## Finding the pressure that gives AgPN2 (I-42d) the wanted volume per atom

To find out which pressure brought the volume per atom of AgPN2 (I-42d) to 10.800 Å³ (within 0.040 Å³), I did a series of calculations in the unnamed plane-wave code with PBEsol. The calculations could only be run at 0, 4, 8, 12 and 16 GPa.

Starting at 0 GPa, I got 10.893 Å³.
Since pressure lowers the volume per atom and the current value was too high, the next run went to 8 GPa. That run gave 10.498 Å³.
The target lay between the results at 0 GPa and 8 GPa, so the next run was at 4 GPa, between the two. It gave 10.685 Å³.
In the end there was no suitable setting. The target of 10.800 Å³ fell between the results of 0 GPa and 4 GPa, adjacent settings whose values both lay outside the tolerance. The nearer one was 0 GPa, with 10.893 Å³, and a linear estimate placed the target near 1.8 GPa.